Finding the biaxial strain in the (0001) plane that gives LaIr3Si2 (P6/mmm) the wanted mean nearest-neighbour distance

Here we search for the biaxial strain in the (0001) plane that gives LaIr3Si2 (P6/mmm) a mean nearest-neighbour distance of 2.5802 Å, within 0.0009 Å. Each run is a calculation with PBE in the unnamed plane-wave code. The available settings are -3, -2, -1 and 0 %, and runs can only be done at these values.

The first run, at 0 %, gives 2.5977 Å.

The current result is too high. We can use what we know, namely that stretching a crystal usually moves its atoms apart, to pick -2 % as the next setting. It gives 2.5859 Å.

The linear estimate from the last two runs is about -3.0 %. The closest setting we can use is -3 %, which gives 2.5804 Å.

That is close enough to the target of 2.5802 Å, so the search stops here after three runs.